# Identifying a crystal with a chosen mean nearest-neighbour distance among crystals that contain gold

Using SevenNet-l3i5 in SevenNet, we calculate the mean nearest-neighbour distance of 14 crystals that contain gold in sequence until one reaches 2.643 Å within 0.030 Å.

For all candidates, the mean atomic mass is available beforehand:

\begin{tabular}{lr}
\hline
candidate & mean atomic mass (u) \\
\hline
AuPt7 (Fm-3m) & 195 \\
InCuAu2 (P3m1) & 143 \\
CoAuSe4 (P2\_1/c) & 95 \\
Zn4Cu2AuPt (Pmmm) & 98 \\
Zn3AuSbO6 (R-3c) & 56 \\
Au2S3 (Fdd2) & 98 \\
Ga3Au (Pm-3n) & 102 \\
Au2AsPO8 (C2) & 52 \\
NiAuSn4 (P4/mmm) & 122 \\
Na2Au (I4/mcm) & 81 \\
Ag2AuAsO4 (I-42m) & 69 \\
Li2AuCl3 (P-3m1) & 53 \\
CuAuSn2 (P3m1) & 124 \\
AgAuO2 (R-3m) & 84 \\
\hline
\end{tabular}

Among crystals that contain gold, previous calculations indicate that those with a higher mean atomic mass tend to have a larger mean nearest-neighbour distance. The search uses this trend.

1. We start with CoAuSe4, which gives 2.429 Å.
2. Too low: the next candidate needs a higher mean atomic mass. CuAuSn2, at 124 u, yields 2.696 Å.
3. From a straight line through the latest two points, the target corresponds to a mean atomic mass of about 118 u. We calculate NiAuSn4 (122 u), the closest match, and obtain 2.784 Å.
4. The rule of thumb fails for NiAuSn4, whose result moved away from the target. The mean atomic mass alone does not decide the outcome. Since the value lies above the target, we choose Ga3Au, a crystal with a lower mean atomic mass (102 u). It returns 2.730 Å.
5. The value is too high. Next comes Zn4Cu2AuPt, with a lower mean atomic mass of 98 u, giving 2.655 Å.

The search concludes with this crystal, which matches the target.